Which of 12 crystals that contain arsenic has a density of 4.7 g/cm³ within 0.1 g/cm³? Candidates are calculated one at a time with PET-OMat-S in UPET. The table below gives the mean atomic mass of every candidate, which is known beforehand.

| candidate | structure | mean atomic mass (u) |
|---|---|---|
| Ga3AlAs4 | Pm | 67.0 |
| Al3Ga2InAs6 | P3m1 | 65.4 |
| Ga4In2As3P3 | P3m1 | 68.9 |
| Hf2AlAsTe2 | P-4m2 | 119.0 |
| LiCdAsO4 | I-4 | 36.9 |
| AlBAs2 | P-4m2 | 46.9 |
| AlIn6Sb3As4 | R3m | 98.6 |
| Cs9K3In2As6 | Pm | 99.6 |
| Al3Ga2As5 | R3m | 59.5 |
| Ga4SbAs2P | Pc | 72.7 |
| Al3Sb2As | I-4m2 | 66.6 |
| Al2AsP | Cm | 40.0 |

Guide for crystals that contain arsenic: a higher mean atomic mass mostly means a higher density, according to earlier results.

The first candidate is Al2AsP, with a density of 3.0 g/cm³.

To raise the value, a crystal with a higher mean atomic mass is taken: Ga4In2As3P3, at 68.9 u. Its result is 4.7 g/cm³.

This crystal meets the target of 4.7 g/cm³ within tolerance. The search ends after two runs.